Which of 12 crystals that contain indium has a formation energy of -0.74 eV/atom, within 0.03 eV/atom? To answer this, we run r2SCAN calculations in VASP 6.6.1, one candidate at a time. Each candidate's mean nearest-neighbour distance is known from earlier calculations. The values are as follows.

| candidate | mean nearest-neighbour distance (Å) |
|---|---|
| AlInFe2Co4 (P4/nmm) | 2.496 |
| In2AuSn2Sb (R3m) | 2.895 |
| In6Sb2As2PN (Cm) | 2.503 |
| In2AsP (P3m1) | 2.582 |
| InAu2Sb3 (Imm2) | 2.710 |
| InBPN (P3m1) | 1.821 |
| In2CuO4 (spinel) | 2.071 |
| AlInB2N4 (P-4m2) | 1.737 |
| Ga3In2As5 (Imm2) | 2.492 |
| Al8In2Sb2As3P5 (Cm) | 2.436 |
| Y2AlIn3N6 (Amm2) | 2.186 |
| In7Cu2Ag2Au (P2) | 2.800 |

Among crystals that contain indium, a larger mean nearest-neighbour distance mostly goes with a higher formation energy, according to earlier results. This guides which candidate I pick next.

We begin the search with Ga3In2As5. Its formation energy comes out as -0.41 eV/atom.

With the result above the target, we turn to a smaller mean nearest-neighbour distance. The candidate Y2AlIn3N6 has a mean nearest-neighbour distance of 2.186 Å and gives -0.76 eV/atom.

The result falls within the tolerance, so this is the crystal the search is after.